The aim is a band gap of 2.29 eV (tolerance 0.01 eV) for MgCdSe2 (I-42d), to be reached by varying the thickness of a film with (110) faces. Calculations use PBE+D3(BJ) in SIESTA 5.4.2. Prior relaxation of the structures used PBEsol. Only the settings 4.2, 6.4, 8.5 and 10.6 Å are admissible for the calculations.

The search begins at 10.6 Å, with a result of 2.17 eV.

The first run used a setting at one end of the available range and gave a value below the target, so only settings on one side remain. The next run, at 6.4 Å, gives 2.29 eV.

This value falls inside the tolerance, which concludes the search.